## Selecting from crystals of two elements on the basis of cohesive energy

This study searches 12 crystals of two elements for a cohesive energy of 4.02 eV/atom within 0.10 eV/atom. Each candidate is evaluated in turn with r2SCAN as implemented in VASP. All structures had been optimised with HSE06 before the present calculations.

Known values of the mean atomic mass for all candidates are summarised as follows.

```
candidate,structure,mean atomic mass (u)
InI,Cmcm,120.86
InBr,Cmcm,97.36
ZnO,wurtzite,40.69
MgO,wurtzite,20.15
SiC,wurtzite,20.05
PbS,rock salt,119.63
BP,wurtzite,20.89
BaO,NiAs type,76.66
MgS,wurtzite,28.18
MgS,zinc blende,28.18
BaO2,I4/mmm,56.44
GaP,zinc blende,50.35
```

In the case of crystals of two elements, earlier work shows that a higher mean atomic mass is largely associated with a lower cohesive energy, and the search is steered accordingly.

1. We begin with ZnO, for which the cohesive energy is 3.77 eV/atom.
2. The result is below the target, so MgS (wurtzite), with a lower mean atomic mass of 28.18 u, is calculated next and gives 4.00 eV/atom.

This crystal therefore meets the criterion of 4.02 eV/atom, and the search concludes after two runs.